## Tuning the volume per atom of TlCl (CsCl type) by biaxial strain in the plane normal to [001]

Using PBE in the unnamed plane-wave code, we look for the biaxial strain in the plane normal to [001] at which the volume per atom of TlCl (CsCl type) comes to 30.7 Å³, with a tolerance of 0.1 Å³. We can only run the calculations at -2.5, -1, 0 and +2.5 %.

At 0 %, our first run yields 29.7 Å³.
So far the result is too low. We know that stretching a crystal usually gives it more volume. This points to +2.5 %, which yields 30.7 Å³.
This meets the target of 30.7 Å³ within the tolerance, and the search finishes after two runs.